We looked among 10 crystals that contain tungsten for one whose formation energy came to -0.34 eV/atom, within 0.01 eV/atom, calculating one candidate after another with MACE-MPA-0 in MACE.

The table below shows the mean nearest-neighbour distance for every candidate, taken from earlier calculations.

| candidate | structure | mean nearest-neighbour distance (Å) |
|---|---|---|
| TiCo4W | P-6m2 | 2.4626 |
| Nb2WMo | Pmm2 | 2.7745 |
| MnFeW2Si4 | Pmm2 | 2.4067 |
| FeCoNiW | Cmme | 2.5245 |
| TaW5N6 | C2/m | 2.1759 |
| NiW3 | Fm-3m | 2.6818 |
| WGe2 | I4/mmm | 2.7012 |
| ZrW4C5 | P-6m2 | 2.1997 |
| VW2SiGe5 | Cm | 2.6342 |
| TaW4C5 | P-6m2 | 2.1953 |

The choice of candidates drew on a pattern seen earlier in crystals that contain tungsten: where the mean nearest-neighbour distance was larger, the formation energy was mostly higher as well.

The search began with Nb2WMo, which gave -0.06 eV/atom. With the result too high, the next pick was MnFeW2Si4, whose mean nearest-neighbour distance was smaller at 2.4067 Å. It gave -0.10 eV/atom. Too high, and the search moved to a smaller mean nearest-neighbour distance, choosing TaW5N6 (2.1759 Å), which gave -0.35 eV/atom. The search stopped at TaW5N6, whose value of -0.35 eV/atom met the target. It had taken three runs.